Matching a desired minimum direct gap within crystals of space group C2

A minimum direct gap of 6.04 eV, within 0.20 eV, was sought among 9 crystals of space group C2 by calculating one candidate at a time with PBE in Quantum ESPRESSO 7.5. The geometries were taken from an earlier relaxation with PBEsol.

The mean atomic mass of each candidate is already known and is listed below.

```
candidate    mean atomic mass (u)
MgZn4CdTe6                   97.0
YSc2In3N6                    50.6
Sc4N3F3                      27.9
AuAsP2O7                     40.5
Sc2GaInB2N6                  31.7
AuAsP2S7                     50.8
AuAsP2Se7                    80.6
Si3CO8                       18.7
LuYSi2O7                     39.3
```

The selection was guided by earlier results for crystals of space group C2, in which a higher mean atomic mass is mostly accompanied by a smaller minimum direct gap. First, AuAsP2S7 was calculated, yielding a minimum direct gap of 1.18 eV. This result is too low, so a candidate with a lower mean atomic mass was taken next: Sc4N3F3, with a mean atomic mass of 27.9 u. It gave 2.18 eV. As the value fell short of the target, Si3CO8, whose mean atomic mass is lower at 18.7 u, was calculated next and gave 5.96 eV. The target is met by Si3CO8, at 5.96 eV.